### Tuning the band gap of HfTiO4 (I-4m2) by biaxial strain in the (001) plane

At what biaxial strain in the (001) plane does HfTiO4 (I-4m2) have a band gap of 2.10 eV, within 0.01 eV? WC runs in FLEUR are used to find out. The crystal structures were relaxed beforehand with PBEsol. At -1, 0, +1 and +2 % a run is possible, and at no other setting.

Starting at 0 % yields 2.25 eV. Too high so far. With a single point the direction is unknown, so +2 % is tried next, giving 2.09 eV.

That is within the tolerance of the target, so the search ends. For exactly 2.10 eV, interpolation between runs gives about +1.87 %.